# CsIO3 (R3m): band gap against biaxial strain in the (0001) plane

For CsIO3 (R3m), the band gap should be 3.964 eV, within 0.020 eV. Which biaxial strain in the (0001) plane gives this? HSE06@PBE calculations in GPAW are used to find out. The structures come from an earlier relaxation with r2SCAN. The choice of setting is limited to -2.4, -1.6, -0.8 and 0 %.

First run: 0 %. Result: 4.185 eV. The first run sat at an end of the range. Its value was too high. So only the settings on one side are left. We try -0.8 % next and get 4.101 eV. The last two runs give a straight line. It reaches the target at about -2.10 %. We run at -2.4 %, the nearest setting, and get 3.921 eV. The target is between the values at -2.4 % and -0.8 %. We try -1.6 % and get 4.011 eV. The results for -2.4 % and -1.6 % bracket 3.964 eV. Both miss the tolerance. We report -2.4 % as the closest, with 3.921 eV. A straight line through the two results gives about -2.02 % for the target.

Here are all the runs, in the order in which they were made.

| strain (%) | band gap (eV) |
|---|---|
| 0 | 4.185 |
| -0.8 | 4.101 |
| -2.4 | 3.921 |
| -1.6 | 4.011 |